Our task is to find, among 14 crystals that contain silicon, a crystal whose mean nearest-neighbour distance is 2.4280 Å, within 0.0300 Å. Each candidate is calculated in turn with r2SCAN, using the unnamed code. Before any calculation, we already know the mean atomic mass of each candidate, as listed below.

```
candidate    structure  mean atomic mass (u)
Ni5SiAs         P4/mmm                    57
MgCdSi2P4          I-4                    40
NbWSi4            Cmmm                    65
Si6Ge7Pb2C        P3m1                    69
NiIrSi2         Pmc2_1                    77
PdPtSi              Pm                   110
Ni3PtSi4            Pm                    60
MgCo6Si2Ge4      P-6m2                    56
Y2SiSnO7            Cm                    40
YInSiGeO7           P1                    38
Co3IrSi4            R3                    60
SiSn6O8          F-43m                    58
Si5GeP8             Pm                    33
Zr2HfSi3O12         P2                    35
```

A useful guide comes from earlier results for crystals that contain silicon. Those with a higher mean atomic mass mostly have a larger mean nearest-neighbour distance, so we pick candidates with this in mind. Our first candidate, NiIrSi2, has a mean nearest-neighbour distance of 2.3258 Å. The result is below the target. We therefore try PdPtSi, with a higher mean atomic mass of 110 u, and obtain 2.4379 Å. This is the crystal we were looking for, and the search ends here after two runs.